We searched 12 crystals of space group Cm that contain sulfur for a bulk modulus of 60 GPa within 2 GPa, calculating one candidate at a time with PET-OMat-S in UPET 0.3.1.

Each candidate's volume per atom, from earlier calculations:

```
candidate      volume per atom (Å³)
MgCu5S6                        18.5
Hg2SeS                         28.9
Mg3Hg3Se5S                     28.1
MnCdS2                         24.0
Ag2As2Te2SeS3                  28.2
Cd3Hg3SeS5                     27.2
Zn3HgSe2S2                     23.5
Co3Ni3Sn4S4                    16.2
Zn2Cd9HgS12                    25.2
Zn3PbTe2SeS                    28.2
Hf4Te3S5                       26.4
CaMnSeS                        21.7
```

The choice is guided by earlier results for crystals of space group Cm that contain sulfur: where the volume per atom is larger, the bulk modulus is mostly lower. The search begins with Mg3Hg3Se5S, at 44 GPa. Since the value is too low, we pick Zn2Cd9HgS12 with its smaller volume per atom (25.2 Å³) and obtain 54 GPa. A linear estimate from the last two results points to a volume per atom near 23.5 Å³, so we take Zn3HgSe2S2 (23.5 Å³), the nearest remaining, and get 56 GPa. Too low. Next is CaMnSeS, with the smaller volume per atom of 21.7 Å³, giving 61 GPa. That is within tolerance. This crystal is the one looked for, and the search ends.